Progress on adjusting share of La replaced by Y to bring the maximum zone-centre vibration frequency of KLaTe2 (R-3m) to a target value

We want to find the share of La replaced by Y at which the maximum zone-centre vibration frequency of KLaTe2 (R-3m) comes to 181.27 cm⁻¹, to within 2.00 cm⁻¹, using PBEsol calculations in VASP 6.6.1. Only the settings 0, 33.3, 66.7 and 100 % are available for runs.

The first run, at 0 %, gives 146.34 cm⁻¹.

The first run already used the setting at the end of the range, and its value came out too low. Only settings on one side remain, so the next run used 33.3 %, which gave 158.93 cm⁻¹.

Taking a straight line through the last two runs, we expect the target near 92 %. The run at 100 %, the nearest setting available, gives 181.89 cm⁻¹.

The value is within the tolerance, and we stopped the search at this point, after three runs in total.